**Screening crystals of space group P6_3/mmc by volume per atom**

The task: find, among 12 crystals of space group P6_3/mmc, a crystal whose volume per atom is 10.2 Å³, within 0.6 Å³. Each candidate gets its own GFN1-xTB calculation in tblite 0.8.0. The table lists the mean atomic mass of each candidate, which we already know.

| candidate | mean atomic mass (u) |
|---|---|
| Ti4MoN3 | 41 |
| SiGe2 | 58 |
| BN | 12 |
| Co2Si | 49 |
| AgCl | 72 |
| WSe2 | 114 |
| TiN | 31 |
| Ge | 73 |
| CuBr | 72 |
| SiSn | 73 |
| WS2 | 83 |
| Ti3C2 | 34 |

Among crystals of space group P6_3/mmc, a higher mean atomic mass mostly goes with a larger volume per atom, according to earlier results. This guides our next pick. First we calculate AgCl, which gives a volume per atom of 25.9 Å³. We need a lower value, so we choose BN, with a lower mean atomic mass of 12 u. Its result is 9.2 Å³. Too low. A higher mean atomic mass should help, so we try TiN (31 u) and get 9.8 Å³. That value matches the target, 10.2 Å³, and the search ends after three runs.